Locating the strain along [100] under uniaxial stress at which ZrV4N5 (Immm) attains a given volume per atom

A series of MACE-MPA-0 calculations in MACE was undertaken to establish the strain along [100] under uniaxial stress at which the volume per atom of ZrV4N5 (Immm) lies within 0.01 Å³ of 9.46 Å³. The runs are restricted to -1.2, 0, +1.2 and +2.4 %, and no other settings are available.

The initial run was made at +1.2 % and produced 9.51 Å³.

It is established that stretching a crystal usually gives it more volume. Given that the value so far is too high, the next setting to examine is −1.2 %, and its result is 9.41 Å³.

A straight line through the last two runs reaches the target at about 0.0 %. The nearest available setting is 0 %, which gave 9.46 Å³.

This lies within the tolerance of the target, and the search is concluded after three runs.